This search covers 10 point defects in crystals that contain phosphorus. The target is a substitution energy of 5.88 eV, within 0.10 eV. r2SCAN calculations in GPAW are run for one candidate at a time.

The distance to the site's neighbours of each candidate is known from earlier calculations. The values are listed below.

| candidate | crystal structure | defect | mean distance to neighbours (Å) |
|---|---|---|---|
| Al3AsPN | P3m1 | Te-doped, cell of 24 atoms | 2.605 |
| Nb4As3P | C2 | W-doped, cell of 32 atoms | 2.578 |
| Sr3P4 | Fdd2 | S-doped, cell of 28 atoms | 2.550 |
| BP | zinc blende | Hg-doped, cell of 54 atoms | 2.309 |
| B5As2P3 | Imm2 | Se-doped, cell of 30 atoms | 2.121 |
| Al2In2AsP3 | Pm | Si-doped, cell of 32 atoms | 2.484 |
| TaNbP4 | Cm | Hf-doped, cell of 36 atoms | 2.808 |
| Zn2PBr | P3m1 | As-doped, cell of 36 atoms | 2.368 |
| Al3As2P | I-4m2 | Ge-doped, cell of 30 atoms | 2.489 |
| Al2PN | P3m1 | Ge-doped, cell of 36 atoms | 2.345 |

Within point defects in crystals that contain phosphorus, the distances to the site's neighbours and substitution energies from earlier results mostly move in opposite directions. A larger distance to the site's neighbours thus points to a lower substitution energy. This guides which candidate is tried next. The first candidate is Si-doped Al2In2AsP3. Its substitution energy comes out as 2.02 eV. The target is higher than this result. A candidate with a smaller distance to the site's neighbours is therefore chosen. Hg-doped BP, at 2.309 Å, gives 5.93 eV. This matches the target of 5.88 eV within the tolerance. It is the crystal that was sought.